Which of the crystals that contain germanium has the wanted mean nearest-neighbour distance

We look among 14 crystals that contain germanium for one whose mean nearest-neighbour distance is 2.27 Å, to within 0.02 Å. Each candidate is calculated separately with r2SCAN in the unnamed code. Known beforehand, the mean atomic mass of the candidates:

```
candidate          mean atomic mass (u)
Si2GeSn (Pm)                      61.88
PtGe (P2_13)                     133.86
CoPt3Si2Ge2 (Pm)                 105.70
Li13Ge5 (P-3m1)                   25.19
CoGe (C2/m)                       65.78
Si6Ge2Sn3C (P3)                   56.83
BaMg2Ge2 (I4/mmm)                 66.24
Si5Ge5Sn2 (P3m1)                  61.75
WMoSiGe (P3m1)                    95.13
Si2GeN4 (P1)                      26.40
ZnCu2GeS4 (I-42m)                 49.17
TiMnRhGe (F-43m)                  69.59
W2SiGe3 (Amm2)                   102.28
GeBi2Te4 (I-4m2)                 143.00
```

Earlier results for crystals that contain germanium show that those with a higher mean atomic mass mostly have a larger mean nearest-neighbour distance. That guides the choice here.

First candidate: W2SiGe3. Its mean nearest-neighbour distance comes out at 2.64 Å. Too high. So next a crystal with a lower mean atomic mass: Si6Ge2Sn3C, whose mean atomic mass is 56.83 u. It gives 2.26 Å. So this is the crystal we were looking for.